The volume per atom of ScInN2 (P-4m2) is to be brought to 15.078 Å³ (tolerance 0.006 Å³) by varying the strain along [001] under uniaxial stress. Each run uses PET-MAD-S 1.6 in UPET 0.3.1. Settings that can be run are limited to -1.2, 0, +1.2 and +2.4 %.

At 0 % the first run gives 15.111 Å³. With the value too high, −1.2 % is taken next, since stretching a crystal usually gives it more volume. Obtained: 15.078 Å³. That meets the target 15.078 Å³ within tolerance. Search stopped after two runs.